Which of 11 crystals that contain lithium has a formation energy of -0.45 eV/atom, to within 0.10 eV/atom? To answer this, candidates are calculated one after another with r2SCAN, using the unnamed plane-wave code. Earlier calculations provide the volume per atom for every candidate, as set out in the following table.

```
candidate                  volume per atom (Å³)
LiIn2Sn (Heusler)                         24.85
LiAu8 (I4/mmm)                            17.03
Li2NbSbO6 (R-3)                           10.48
Li2PdS2 (Immm)                            18.31
LiMg2P2 (I4/mmm)                          19.85
CaLiF3 (cubic perovskite)                 10.09
LiRuSn4 (I4/mcm)                          20.71
LiAlO2 (R-3m)                              7.99
LiCuS (P-42m)                             14.27
Li4HN (I4_1/a)                             9.56
Li2TiWO6 (P4/m)                           10.56
```

Earlier results for crystals that contain lithium show that those with a larger volume per atom mostly have a higher formation energy, and this guides the choice of candidates.

The first candidate is LiRuSn4, whose formation energy comes out as -0.23 eV/atom.

The last result is too high, so a crystal with a smaller volume per atom was taken next: Li2PdS2, with a volume per atom of 18.31 Å³. It gave -1.02 eV/atom.

A linear estimate from the last two results suggests a volume per atom of roughly 20.04 Å³. The closest remaining candidate is LiMg2P2, with 19.85 Å³, whose calculation yielded -0.45 eV/atom.

This identifies the crystal sought, and no further candidates need to be examined.